# Finding the strain along [100] under uniaxial stress at which AlInAsP (Pmm2) reaches a target band gap

We want the strain along [100] under uniaxial stress at which AlInAsP (Pmm2) has a band gap of 1.849 eV. A tolerance of 0.006 eV is allowed. The runs use LAK in VASP. Before these calculations, the structures had been relaxed with PBE. The available settings are -2, -1, 0, +1 and +2 %. No other values can be run.

Starting at -2 % gives 1.642 eV. As the first run was made at an end of the range and fell short, there is just one direction left to explore. Trying 0 % gives 1.822 eV. Right direction, too short a step. Next run: +1 %. Result: 1.849 eV. Close enough. The search stops after three runs.